### Tuning the density of Al6As5P (Pm) by biaxial strain in the (001) plane

The density of Al6As5P (Pm) is to be brought to 3.655 g/cm³, within 0.010 g/cm³, by choosing the biaxial strain in the (001) plane. The calculations use VASP with PBEsol. Calculations can be done at -4.5, -3, -1.5 and 0 % and at no other setting.

At 0 %, the first run gives 3.492 g/cm³. It is known that stretching a crystal usually lowers its density. With the current value too low, the search continues at -1.5 %, which yields 3.569 g/cm³.

A linear estimate from the last two runs puts the target at about -3.2 %. The nearest available setting, -3 %, gives 3.649 g/cm³. With this value the target of 3.655 g/cm³ is met, and no further run is needed.